Which thickness of a film with (0001) faces sets the electron affinity of MgSiO3 (R-3) to a given value

Target: electron affinity of MgSiO3 (R-3) equal to 1.041 eV within 0.010 eV, varying thickness of a film with (0001) faces. Method RPBE+D3, code GPAW 26.7.0. The input structures are r2SCAN-relaxed. Only 4.6, 9.1, 13.7 and 18.3 Å can be run, and nothing in between.

The initial calculation at 18.3 Å gives 1.008 eV.

Too low at the extreme setting means the remaining settings are all on one side. The next run uses 13.7 Å and returns 1.010 eV.

That step went the right way but not far enough, so next is 4.6 Å: 1.226 eV.

The target is bracketed by 4.6 Å and 13.7 Å. At 9.1 Å, between the two, the result is 1.041 eV.

The target was 1.041 eV, and this result is within the tolerance, which ends the search.